Finding the biaxial strain in the (10-10) plane that gives ZnO (wurtzite) the density we want

This example shows how to search for the biaxial strain in the (10-10) plane that brings the density of ZnO (wurtzite) to 5.584 g/cm³, within 0.010 g/cm³. Each run is a PBEsol calculation in VASP. We are limited to a fixed set of settings here, namely -2.4, -1.2, 0, +1.2 and +2.4 %, so no other values can be chosen.

Starting at 0 %, we obtain 5.698 g/cm³. At the moment the value is too high. It helps to recall that stretching a crystal usually lowers its density. Following this, we choose +1.2 %, and the result is 5.641 g/cm³. Fitting a straight line to the last two runs puts the target at about +2.4 %. Running at the nearest available setting, +2.4 %, we obtain 5.587 g/cm³. This is near enough to 5.584 g/cm³, so we stop after three runs.

To sum up, the following table gathers the runs described so far, listed in the order in which they were done.

```json
[
  {"strain (%)": 0, "density (g/cm³)": 5.698},
  {"strain (%)": 1.2, "density (g/cm³)": 5.641},
  {"strain (%)": 2.4, "density (g/cm³)": 5.587}
]
```